**The pressure needed for a given density of Si9Ge (Cm)**

To find the pressure at which Si9Ge (Cm) has a density of 2.731 g/cm³ within 0.008 g/cm³, runs at several settings are calculated with PBEsol in GPAW. Calculations are available only at 0, 1.5, 3 and 6 GPa.

A first run at 0 GPa yields 2.651 g/cm³. So far the value is too low. It is known that pressure raises the density, and this points to 1.5 GPa as the next setting. The calculation there gives 2.694 g/cm³. Drawing a straight line through the last two results puts the target near 2.8 GPa. The run is made at 3 GPa, the nearest available setting, and gives 2.734 g/cm³. This meets the target of 2.731 g/cm³ within the tolerance, which ends the search.